### Finding the strain along [1-100] under uniaxial stress that gives GaN (wurtzite) the wanted density

At which strain along [1-100] under uniaxial stress does the density of GaN (wurtzite) reach 6.19 g/cm³, within 0.01 g/cm³? I ran PBEsol+D3 calculations in SIESTA to find out. For this check, the available settings are -2.4, -1.2, 0, +1.2 and +2.4 %, so the answer has to come from one of those.

The first calculation, at +2.4 %, gives 6.05 g/cm³. The value so far is too low. Since stretching a crystal usually lowers its density, the next run goes to +1.2 %, which gives 6.08 g/cm³. A straight line through the last two runs reaches the target at about −3.2 %. The nearest available setting is −2.4 %, which gives 6.19 g/cm³. This one is inside the tolerance, and the search ends with three runs.